# Picking one of the crystals that contain aluminium by its maximum atomic spin moment

The goal is a maximum atomic spin moment of 5.3 μB, within 0.1 μB. The candidates are 9 crystals that contain aluminium. We calculate them one after the other with SCAN, using VASP. Structure relaxation was a separate step. It used another method, PBE. We already know the density of states near the Fermi level of every candidate from earlier calculations:

| candidate | DOS within 0.2 eV of the Fermi level (states/eV per atom) |
|---|---|
| AlFe3Mo3Ge (Pm) | 0.53 |
| Al2CoPt (P4/mmm) | 0.30 |
| TiAl2Co (R-3m) | 0.67 |
| Sm2TiAlO6 (P4/mmm) | 0.86 |
| LaTiAl2O6 (P-3m1) | 0.34 |
| Mn6AlSn (P-6m2) | 0.67 |
| MnAl2W (P4/mmm) | 0.42 |
| Al2CoNi (P4/mmm) | 0.35 |
| AlCoAgPt (P4mm) | 0.52 |

This rule holds for crystals that contain aluminium in earlier results: if the density of states near the Fermi level is higher, the maximum atomic spin moment is mostly larger too. It guides the search.

1. For Al2CoNi, the first candidate, the maximum atomic spin moment is 0.8 μB.
2. The value is below the target. So the next crystal should have a higher density of states near the Fermi level. Sm2TiAlO6 has 0.86 states/eV per atom, and it gives 5.3 μB.

This matches the target of 5.3 μB. The search ends here.